We looked for a crystal among 12 crystals that contain titanium whose minimum direct gap is 3.22 eV, with a tolerance of 0.06 eV. Each candidate was calculated in turn with rev-vdW-DF2 in CP2K.

We already have the mean atomic mass for all candidates. It is given in the following table.

```
candidate,structure,mean atomic mass (u)
PbTiO3,P4mm,60.6
CaTiO3,P4mm,27.2
TiO2,Fd-3m,26.6
TiCoSb,half-Heusler,76.2
SrTiO3,Amm2,36.7
Ba2ZrTiO6,P4/mmm,51.0
HfTiO4,P-42_1m,48.4
SrTiO3,cubic perovskite,36.7
TiSi2O6,C222,22.2
ZrTi3O8,P-4m2,30.2
SrTiO3,Imma,36.7
TiGe,zinc blende,60.2
```

Previous results for crystals that contain titanium suggest that the mean atomic mass and the minimum direct gap tend to move in opposite directions: a higher mean atomic mass mostly means a smaller minimum direct gap. We let this guide our choice.

1. For CaTiO3, our first candidate, we get a minimum direct gap of 2.77 eV.
2. Since this is too low, the next candidate should have a lower mean atomic mass. We chose TiSi2O6 (22.2 u) and got 4.17 eV.
3. A linear estimate based on the last two results gives a mean atomic mass of about 25.6 u. Of the remaining crystals, TiO2 is closest at 26.6 u, and its result is 3.21 eV.

So this is the crystal we were looking for.